Calculations with r2SCAN in VASP are used to locate the thickness of a film with (111) faces at which Mg3P2 (Pn-3m) has a mean nearest-neighbour distance of 2.42 Å, within 0.01 Å. Calculations are available only at 3.5, 6.9, 10.4 and 13.8 Å.

The initial run is made at 6.9 Å and gives 2.51 Å. The result lies above the target. To find out which way to move, a second run is made at 13.8 Å, giving 2.54 Å.

The last step went in the wrong direction, so the next run is made on the other side, at 3.5 Å. It gives 2.42 Å. This result, 2.42 Å at 3.5 Å, meets the target of 2.42 Å, so the search ends after three runs.